The question was which of 16 crystals that contain arsenic has a Debye temperature of 215.31 K, within 6.00 K. The Debye temperature had to be calculated with PET-OMAD-S in UPET for one candidate at a time.

From earlier calculations, the volume per atom of every candidate is already known. The values are as follows.

\begin{tabular}{lrr}
\hline
candidate & structure & volume per atom (Å³) \\
\hline
CdSiAs2 & Aem2 & 23.950 \\
GaIn3Sb2As2 & P-4m2 & 29.858 \\
Mo2AsN & P-6m2 & 12.618 \\
AlGaSbAs & P3m1 & 25.608 \\
Al2Ga2In4Sb3As5 & Cm & 27.660 \\
In5As2P3 & Cm & 26.492 \\
Al2In2SbAs2P & C2 & 26.047 \\
In3BAs4 & P-43m & 23.860 \\
LaRu4As12 & Im-3 & 18.067 \\
TaNbBiAs & Imm2 & 19.727 \\
W3As4 & I4/mmm & 15.715 \\
Al6SbAs3P2 & Cm & 22.911 \\
AlIn5As6 & Cm & 27.276 \\
Hf3Cu4As2 & P-62m & 15.102 \\
Ta5SbAs3 & Cm & 18.661 \\
LaRu2As2 & I4/mmm & 18.308 \\
\hline
\end{tabular}

Among crystals that contain arsenic, a larger volume per atom has mostly gone together with a lower Debye temperature in earlier results, and this guided the search.

I began with Hf3Cu4As2, whose Debye temperature came out as 298.52 K.

Since this exceeds the target, I turned to a crystal with a larger volume per atom, namely TaNbBiAs (19.727 Å³), and obtained 286.23 K.

As the value was too high, I moved to CdSiAs2, whose volume per atom of 23.950 Å³ is larger. It gave 269.70 K.

To bring the value down, the next crystal needed a larger volume per atom. I took Al2Ga2In4Sb3As5, with 27.660 Å³, and the result was 244.42 K.

The result being too high, the next candidate was GaIn3Sb2As2, which has a larger volume per atom (29.858 Å³). It gave 217.64 K.

This crystal is therefore the one sought, found after five runs.